# The maximum instantaneous d-shell moment of crystals that contain tin and a search for a target value

Which of 11 crystals that contain tin has a maximum instantaneous d-shell moment of 1.5 μB, within 0.1 μB? Calculations in w2dynamics with PBEsol+DMFT answer this, one candidate after another. All structures had already been relaxed with r2SCAN. This is a different method from the one used for the values. The DMFT results are for the paramagnetic state at 600 K. For each candidate, earlier calculations provide the maximum lasting d-shell moment. The table collects these values.

```
candidate      structure  max. lasting moment of a d shell (μB)
RhSn           NiAs type                                   0.00
TiSnS4               I-4                                   0.00
VSnO4               Cmmm                                   1.01
ZrPdSn      half-Heusler                                   0.02
PdSn           NiAs type                                   0.02
RhSn2           fluorite                                   0.00
Fe2CoSn            F-43m                                   2.56
InNi4Sn2Sb        I4/mmm                                   0.08
Nb6InSn             Pm-3                                   0.20
Zr6NiSn2           P-62m                                   0.04
FeNi6Sn           P4/mmm                                   2.60
```

Within crystals that contain tin, crystals with a larger maximum lasting d-shell moment mostly show a larger maximum instantaneous d-shell moment. This comes from earlier results. It guides which candidate we try.

First, ZrPdSn is calculated. Its maximum instantaneous d-shell moment is 0.8 μB. Since the result is too low, the next candidate has a larger maximum lasting d-shell moment. It is VSnO4, whose maximum lasting d-shell moment is 1.01 μB. The calculation gives 1.5 μB. This is within the tolerance of the target. This crystal is the one we were looking for.